Target: a minimum direct gap of 4.20 eV for Mg2SiGeO6 (Cc), within 0.01 eV. Setting to vary: strain along [001] under uniaxial stress. Each value is calculated with r2SCAN in VASP. The available settings are -2.4, -1.2, 0, +1.2 and +2.4 %. No other values can be run.

First run: 0 %. Result: 4.23 eV. The result lies above the target. To see which way to move, we run at +1.2 %. The value there is 4.20 eV. This is within the tolerance. The search ends after two runs.